**Crystals that contain calcium: a search by maximum zone-centre phonon frequency without LO shift**

Which of these 9 crystals that contain calcium has a maximum zone-centre phonon frequency without LO shift of 267 cm⁻¹, within 3 cm⁻¹? We calculate the maximum zone-centre phonon frequency without LO shift for one candidate at a time, using rev-vdW-DF2 in CP2K.

Each candidate's mean nearest-neighbour distance is known from earlier calculations, as shown in this table:

```
candidate           mean nearest-neighbour distance (Å)
K2Ca2BrCl5 (Cmmm)                                2.8367
SrCaAsI (Pmm2)                                   2.9440
Cs2Ca2BrCl5 (Cmmm)                               2.9353
CaYSbS (P4/mmm)                                  2.9820
CaBrCl (Cmmm)                                    2.7815
Ca2SiO4 (I4/mmm)                                 1.9526
CaSe (rock salt)                                 2.9588
CaF2 (fluorite)                                  2.3738
Ca3Te2Se (P-6m2)                                 3.1020
```

For crystals that contain calcium, a larger mean nearest-neighbour distance mostly goes with a lower maximum zone-centre phonon frequency without LO shift, as earlier results show. That helps us decide which candidate to try.

1. For K2Ca2BrCl5, the first one we try, the maximum zone-centre phonon frequency without LO shift is 287 cm⁻¹.
2. Too high. So we look for a larger mean nearest-neighbour distance and choose Cs2Ca2BrCl5, at 2.9353 Å. Its result is 267 cm⁻¹.

That is the crystal we wanted. The search ends here.